Target: an ionisation energy of 2.97 eV, within 0.20 eV. Candidates: 17 films that contain oxygen. Each is calculated in turn with HSE06 in the unnamed code. The calculations used structures relaxed earlier with PBEsol.

The following table gives the band gap of the candidates. These values come from earlier calculations.

```
candidate          crystal structure                    film  band gap (eV)
ScGaO3(11-20)                    R3c                  10.3 Å           4.85
Mg2ZnO3(11-20)                 P-3m1                   6.0 Å           2.84
MoO2(111)                          –   8 Å, O at the surface           2.40
Ba3Sc2O6(101)                 I4/mmm                  12.1 Å           3.95
LuGaO3(001)                     C2/m                  17.9 Å           3.27
TiO2(110)                   I4_1/amd                   4.0 Å           3.49
ScIn2Cu3O6(010)                 C2/m                   9.8 Å           1.78
Sr2Fe2Se2OF2(100)             I4/mmm                   4.0 Å           1.84
Zr2Ge4SO11(10-11)                  –  12 Å, S at the surface           3.84
Ca3CdO4(110)                  P4/mmm                  11.9 Å           3.25
Sr2ZrHfO6(100)                  I4/m                  11.5 Å           5.32
Sr2Ca2Bi2O(100)                 Imm2                   4.8 Å           0.97
La2MgHfO6(11-20)                   –  11 Å, O at the surface           5.18
Y2O3(100)                       C2/m                  18.2 Å           4.82
SrCaTi2O6(100)                 I-42m                   8.1 Å           4.04
Gd2O3(11-20)                   P-3m1                   7.4 Å           3.68
Sc2O3(10-11)                   P-3m1                  10.3 Å           1.51
```

The choice of candidates relies on earlier results for films that contain oxygen. There, the ionisation energy mostly rises with the band gap. Those with a larger band gap mostly have a higher ionisation energy.

The first candidate is LuGaO3(001). Its ionisation energy comes out as 7.36 eV. Since the value is too high, Sr2Ca2Bi2O(100) follows. Its band gap of 0.97 eV is smaller. The calculation gives 2.81 eV. This crystal matches the target of 2.97 eV. The search is complete after two runs.